### Finding a target mean nearest-neighbour distance among crystals that contain calcium

The task: among 10 crystals that contain calcium, find one with a mean nearest-neighbour distance of 1.469 Å, within 0.070 Å. Each candidate is calculated in turn with PBE+U in the unnamed plane-wave code. Known beforehand is the mean atomic mass of each candidate:

| candidate | mean atomic mass (u) |
|---|---|
| CaZnC2O6 (R-3) | 22.5 |
| SrCaTi2O6 (Pmm2) | 31.9 |
| CaCO3 (R-3c) | 20.0 |
| CaLaMg4 (F-43m) | 46.0 |
| SrCaZr2O6 (Cmmm) | 40.6 |
| SrCaTi2O6 (Cmmm) | 31.9 |
| CaMg4Sc (F-43m) | 30.4 |
| SrCaHf2O6 (Cmmm) | 58.1 |
| CaYMg4 (F-43m) | 37.7 |
| Ca2ZrTiO6 (I4/m) | 31.5 |

We can use a trend here. Earlier results for crystals that contain calcium show that the mean nearest-neighbour distance is mostly larger where the mean atomic mass is higher. This points to the next candidate.

The search begins with SrCaZr2O6. It gives 2.192 Å. That is too high. So a crystal with a lower mean atomic mass comes next: CaMg4Sc, whose mean atomic mass is 30.4 u. It gives 3.170 Å. This goes against the rule of thumb. CaMg4Sc moved the result away from the target. Other factors matter besides mean atomic mass. The search continues. Since the value is too high, the next candidate is CaCO3, with a lower mean atomic mass of 20.0 u. Its result is 1.514 Å. That is close enough to 1.469 Å. The search ends after three runs.